**Matching a given substitution energy among lithium-doped crystals that contain gold**

This section searches 9 lithium-doped crystals that contain gold for one whose substitution energy is 0.479 eV, within 0.100 eV. Each candidate is calculated separately with PET-OMat-S in UPET 0.3.1. The candidates and their changes in volume per atom, taken from earlier calculations, are as follows.

<table>
<tr><th>candidate</th><th>crystal structure</th><th>defect</th><th>change in volume (%)</th></tr>
<tr><td>AuPt</td><td>WC type</td><td>Li-doped, cell of 36 atoms</td><td>−0.90</td></tr>
<tr><td>Au</td><td>I4/mmm</td><td>Li-doped, +1.6% biaxial strain in the (001) plane, cell of 27 atoms</td><td>−0.77</td></tr>
<tr><td>AuSn</td><td>NiAs type</td><td>Li-doped, cell of 32 atoms</td><td>−0.51</td></tr>
<tr><td>In2CoAu2</td><td>P3m1</td><td>Li-doped, cell of 30 atoms</td><td>−0.83</td></tr>
<tr><td>Ti3Au</td><td>Pm-3n</td><td>Li-doped, cell of 32 atoms</td><td>0.11</td></tr>
<tr><td>Cu3AuSn4</td><td>C2/m</td><td>Li-doped, cell of 32 atoms</td><td>−1.04</td></tr>
<tr><td>AgAu3</td><td>Cu3Au type</td><td>Li-doped, cell of 32 atoms</td><td>−0.77</td></tr>
<tr><td>Cu8Ag3AuSn4</td><td>Cm</td><td>Li-doped, cell of 32 atoms</td><td>−1.08</td></tr>
<tr><td>LuAl7Au3</td><td>R-3c</td><td>Li-doped, cell of 44 atoms</td><td>−0.18</td></tr>
</table>

Previous results for lithium-doped crystals that contain gold show change in volume per atom and substitution energy rising together in most cases, those with a larger change in volume per atom having a higher substitution energy. This was used to direct the search. The first candidate is Li-doped Cu8Ag3AuSn4, with a calculated substitution energy of −0.835 eV. Since the result is too low, Li-doped AuSn is chosen next for its larger change in volume per atom of −0.51 %. Its calculated value is −0.209 eV. A linear estimate based on the two most recent results suggests a change in volume per atom near 0.12 %. Calculated next is Li-doped Ti3Au, the nearest remaining at 0.11 %, giving 2.747 eV. A linear estimate from the last two results places the target near a change in volume per atom of −0.37 %. The closest remaining candidate is Li-doped LuAl7Au3 (−0.18 %), which gives 1.856 eV. Within the set of candidates, the search produced no match. According to the results and the rule governing the search, a change in volume per atom between −0.51 % and −0.18 % would be required. No untried candidate has a value in this interval. The result closest to it was −0.209 eV, for Li-doped AuSn.